**Finding the pressure that gives Si3Ge3N8 (Cc) the wanted band gap**

At which pressure does the band gap of Si3Ge3N8 (Cc) come to 4.28 eV, within 0.04 eV? Calculations with r2SCAN+D3(BJ) in GPAW 26.7.0 answer this. All calculations used structures that had been relaxed beforehand with r2SCAN. Runs are possible at 0, 5, 10 and 20 GPa and at no other setting.

The first run, at 0 GPa, gives 4.08 eV.

The starting setting sat at the edge of what is available, and the value it produced is too low. That leaves only settings on one side. Running 10 GPa next gives 4.52 eV.

From the last two runs, a linear estimate places the target near 4.5 GPa. The run at 5 GPa, the nearest available setting, gives 4.31 eV.

This meets the tolerance, and no further runs are needed.